At which share of Ti replaced by Sn does the density of TiSiO4 (P2) come to 3.975 g/cm³? We accept results within 0.070 g/cm³. The calculations use SevenNet-0+D3(BJ) in SevenNet. The runs are limited to 0, 33.3, 66.7 and 100 %.

We start at 66.7 %. The result is 3.437 g/cm³. This is too low. One run does not show which way to go. So we make a second run at 0 %. It gives 2.454 g/cm³.

That step was in the wrong direction. The next run is at 100 %, on the opposite side. The result is 3.949 g/cm³. So the target of 3.975 g/cm³ is met within the tolerance. It took three runs.